Which of 15 films that contain oxygen has an ionisation energy of 8.522 eV, within 0.200 eV, is examined here with PBE+D3(BJ) in CP2K, the ionisation energy being calculated for one candidate at a time.

For each candidate, the band gap obtained in earlier calculations is given in the table below.

```
candidate       crystal structure    film  band gap (eV)
LiGaO2(110)                P4/mmm   6.4 Å            0.5
SrCuO2(001)                  Cmcm   7.8 Å            0.6
TeO2(001)                P4_32_12   7.4 Å            2.8
ZnO(10-10)               wurtzite  11.2 Å            0.9
CeO2(111)                fluorite   6.3 Å            1.8
GeO2(0001)                 P3_121   9.6 Å            3.5
NaLaO2(11-20)                R-3m   5.4 Å            1.7
MgO(001)                rock salt  12.7 Å            3.7
In2O3(0001)                  R-3c   7.3 Å            1.5
In2Si2O7(110)                C2/m  15.4 Å            2.1
Bi2TeO2(101)               I4/mmm   7.6 Å            0.9
SiO2(0001)                 P3_221   9.1 Å            3.9
SnO2(100)                  rutile   4.8 Å            1.5
Ga2SiGeO7(010)                 Cm   8.1 Å            2.0
AlGaO3(10-11)                 R-3   8.1 Å            2.6
```

For films that contain oxygen, it is known from earlier results that the ionisation energy is mostly higher where the band gap is larger. This relation served as a guide in the search. For In2Si2O7(110), the first crystal calculated, the ionisation energy comes out as 7.384 eV. The result lies below the target. Accordingly, TeO2(001), whose band gap of 2.8 eV is larger, is calculated next and gives 6.366 eV. The result for TeO2(001) moved away from the target, contrary to the rule of thumb, so the band gap alone does not decide the outcome. The search is nevertheless continued. To raise the result, a crystal with a larger band gap is selected: SiO2(0001) (3.9 eV). Its calculation yields 8.586 eV. This crystal meets the target within the tolerance and is thus the one being looked for.